**Finding the biaxial strain in the (10-10) plane that gives SiC (P6_3mc) the wanted mean nearest-neighbour distance**

To find the biaxial strain in the (10-10) plane for which the mean nearest-neighbour distance of SiC (P6_3mc) equals 1.8865 Å within 0.0006 Å, we run a series of PBEsol calculations in Quantum ESPRESSO. Runs are only possible at the following settings: -0.8, 0, +0.8 and +1.6 %.

A first calculation at +1.6 % yields 1.8907 Å. So far the value is too high. Since stretching a crystal usually moves its atoms apart, the next run moves to the side that this points to, with 0 %, and gives 1.8852 Å. With the target bracketed by 0 % and +1.6 %, a run at +0.8 % is the natural next step, and it gives 1.8881 Å. Between 0 % and +0.8 %, which sit next to each other among the available settings, the result crosses the target of 1.8865 Å. Neither one falls within the tolerance, though, so the search stops without a match. 0 % comes closest with 1.8852 Å, and a straight line between the two would hit the target near +0.36 %.

Here are all of the runs from this part, in the order in which they were made.

```json
[
  {"strain (%)": 1.6, "mean nearest-neighbour distance (Å)": 1.8907},
  {"strain (%)": 0, "mean nearest-neighbour distance (Å)": 1.8852},
  {"strain (%)": 0.8, "mean nearest-neighbour distance (Å)": 1.8881}
]
```